Which shear strain between [1-100] and [11-20] gives ZrHfO4 (P-3m1) a minimum direct gap of 4.25 eV, within 0.01 eV? Each run is a PBE+D3(BJ) calculation in GPAW. The available settings are 0, +2.25, +4.5 and +6.75 %, and no runs can be made at other values.

First run at 0 %: 4.41 eV. With the first run at one end of the range and its value too high, there is only one direction left to search. +2.25 % comes next and yields 4.35 eV.

Drawing a straight line through the last two results gives about +6.0 %. +6.75 % is the nearest setting and yields 4.11 eV. From a linear estimate, the target lies at about +4.1 %. Running the nearest setting, +4.5 %: 4.24 eV. That lies close enough to the target of 4.25 eV, and the search stops here after four runs.